The question is which of 10 crystals that contain iron has a Young's modulus of 324 GPa, within 5 GPa. We calculate the Young's modulus one candidate at a time with rigid-ion Morse in LAMMPS.

Here is the mean nearest-neighbour distance of each candidate, taken from earlier calculations:

\begin{tabular}{lr}
\hline
candidate & mean nearest-neighbour distance (Å) \\
\hline
CrFeO3 (R32) & 1.9276 \\
CrFeO3 (R3c) & 1.9218 \\
CrFe3O6 (R3) & 1.9160 \\
BaFe2SnO6 (R3) & 2.0386 \\
SrTiFe2O6 (R3) & 1.9715 \\
CrFe3Co2O8 (R-3m) & 1.9715 \\
Cr3FeCo2O8 (R-3m) & 1.9797 \\
CaMgFe4O8 (R3m) & 1.9629 \\
AlFeO3 (R32) & 1.8641 \\
Zr2FeCuO6 (R3) & 2.0112 \\
\hline
\end{tabular}

Earlier work on crystals that contain iron gives a useful rule of thumb: larger mean nearest-neighbour distance, mostly lower Young's modulus. That is what steers the next pick.

Starting with CrFeO3 (R32), we get a Young's modulus of 294 GPa. Too low. Next is CrFe3O6, whose mean nearest-neighbour distance is smaller at 1.9160 Å, and it gives 292 GPa. The result for CrFe3O6 goes the opposite way from what the rule of thumb suggests. Clearly more than mean nearest-neighbour distance is at play here. We keep going. Since the value is too low, we try AlFeO3, which has a smaller mean nearest-neighbour distance of 1.8641 Å. Result: 326 GPa. So this is the one, and the search ends here.